For AlN (wurtzite), the biaxial strain in the (0001) plane was sought at which the mean nearest-neighbour distance equals 1.8752 Å to within 0.0010 Å, using VASP with r2SCAN. The runs are restricted to the settings -1, 0, +1 and +2 %.

Starting at +2 % gave 1.9034 Å. It is known that stretching a crystal usually moves its atoms apart. Because the current value is too high, 0 % was chosen next, and it yielded 1.8869 Å. A straight line through the last two runs reaches the target at about -1.4 %. The nearest available setting, -1 %, gave 1.8752 Å. With this result inside the tolerance, the search was concluded after three runs.